# Setting the pressure to match a wanted lattice parameter a for In5AsP4 (I-4)

We want to find the pressure at which In5AsP4 (I-4) has a lattice parameter a of 9.22 Å, give or take 0.01 Å. The runs use PBE in VASP 6.6.1. You can choose from 0, 2, 4 and 6 GPa. Other settings cannot be run.

We start at 0 GPa and get 9.49 Å. So far the value is too high, and pressure usually shortens the lattice parameters. That points to 4 GPa as the next setting, and it gives 9.30 Å. From the last two runs, a linear estimate lands at about 5.7 GPa. The closest setting we have is 6 GPa. There the value is 9.22 Å. The result falls within the tolerance, which completes the search.

Every run so far appears in the table below, in the order in which it was made.

```
pressure (GPa)  a (Å)
0                9.49
4                9.30
6                9.22
```